# Selecting from films with (010) faces a crystal with a required ionisation energy

The target is an ionisation energy of 4.52 eV, within 0.08 eV, among 11 films with (010) faces. Calculations with optB88-vdW in CP2K were done for one candidate at a time. Prior to the calculations reported here, each structure was relaxed with PBEsol. Values of the band gap from earlier calculations are available for all the candidates and are listed in the table.

| candidate | crystal structure | film | band gap (eV) |
|---|---|---|---|
| HfTiO4(010) | Pc | 15.8 Å | 3.1 |
| PdSeS(010) | Pca2_1 | 5.7 Å | 0.9 |
| Y4InN5(010) | Immm | 9.7 Å | 0.8 |
| K4SeC4S3N4(010) | – | 13 Å, Se at the surface | 4.0 |
| TiPdSi2(010) | Pmc2_1 | 4.8 Å | 0.2 |
| Sc2AlIn2N5(010) | Imm2 | 9.1 Å | 1.1 |
| LiGaS2(010) | Pna2_1 | 7.9 Å | 2.8 |
| ZnCd2Te3(010) | Imm2 | 13.5 Å | 1.4 |
| MgZn3O4(010) | Cm | 8.1 Å | 1.7 |
| Si2GeC(010) | Cm | 3.4 Å | 0.9 |
| AlBN2(010) | Cm | 8.2 Å | 2.0 |

Among films with (010) faces, previous results show that the ionisation energy is mostly higher where the band gap is larger, so the choice was guided by the band gap.

First, Y4InN5(010) was calculated, and the result is 3.75 eV.

The value is below the target, so the next candidate has a larger band gap. This is ZnCd2Te3(010) (1.4 eV), which gives 5.24 eV.

The last two results give a linear estimate of about 1.1 eV for the band gap. Among those left, Sc2AlIn2N5(010) comes nearest at 1.1 eV, and its result is 4.48 eV.

This is close enough to 4.52 eV to meet the tolerance, so this crystal is the one that was wanted.